Calculations with LDA in GPAW 26.7.0 are run on one candidate at a time to find which of 11 crystals of space group P4/mmm has an effective hole mass of 0.502 mₑ, within 0.060 mₑ.

Earlier calculations supply the minimum direct gap of the candidates, and the table below gathers these values.

```
candidate   minimum direct gap (eV)
K2LiBiCl6                      1.31
RbKPb2Cl6                      1.44
CsPbBr2Cl                      1.14
Ca2TaAlO6                      2.26
ZrHf2Ge3O9                     1.67
MgZnO2                         3.24
Ca2ScTaO6                      1.89
ScInN2                         1.01
Rb2LiBiCl6                     1.30
HfTiPb2O6                      1.57
ZrGe2SnO6                      1.68
```

Among crystals of space group P4/mmm, earlier results indicate that a larger minimum direct gap mostly goes with a larger effective hole mass, so the search was steered by the minimum direct gap of each candidate. The search starts with Ca2ScTaO6, whose effective hole mass comes out at 0.711 mₑ. To bring the value down, the search turns to ZrHf2Ge3O9, which has a smaller minimum direct gap of 1.67 eV. Its result is 1.641 mₑ. The result for ZrHf2Ge3O9 moved away from the target, against the rule of thumb, which shows that the minimum direct gap is not all that matters. The search continues from here. Being above the target, this calls for a smaller minimum direct gap. The next candidate is therefore ScInN2, whose minimum direct gap of 1.01 eV leads to 0.502 mₑ. This crystal is therefore the one the search was looking for, found after three runs.